The task is to find the share of Pd replaced by In that brings the lattice parameter c of SrPd2As2 (P4/mmm) to 5.4948 Å within 0.0300 Å. To this end, calculations were performed with r2SCAN in the unnamed code. Only the settings 0, 8.33, 12.5 and 25 % are open to calculation in the present work.

The initial run was made at 25 % and produced 6.1781 Å. The first run used the setting at one end of the range, and its value came out too high. That leaves only the settings on one side, so 12.5 % is tried next. It gives 5.9052 Å. The last step went in the right direction but not far enough, so the next run was made further on, at 8.33 %. It gave 5.7821 Å. The direction of the last step was correct, but its size was not sufficient. Proceeding further to 0 % gave 5.5042 Å. This lies within the tolerance of the target, and the search is concluded after four runs.